Using vdW-DF-cx in SIESTA 5.4.2, we look for the biaxial strain in the (11-20) plane that gives NbVC (P3m1) a density of 6.69 g/cm³, within 0.02 g/cm³. We are restricted to the settings 0, +1.5, +3 and +4.5 %, since these are the only ones for which calculations can be run.

We begin at 0 % and obtain 6.97 g/cm³. The value so far is too high. Since stretching a crystal usually lowers its density, the next setting lies on the side that corrects this, and it is +1.5 %. It gives 6.83 g/cm³. A straight line through the last two points meets the target at about +3.0 %. The nearest available setting, +3 %, yields 6.69 g/cm³. This is close enough to the target, and no further run is needed.

All runs discussed so far are collected in the following table, in the order in which they were carried out.

| strain (%) | density (g/cm³) |
|---|---|
| 0 | 6.97 |
| 1.5 | 6.83 |
| 3 | 6.69 |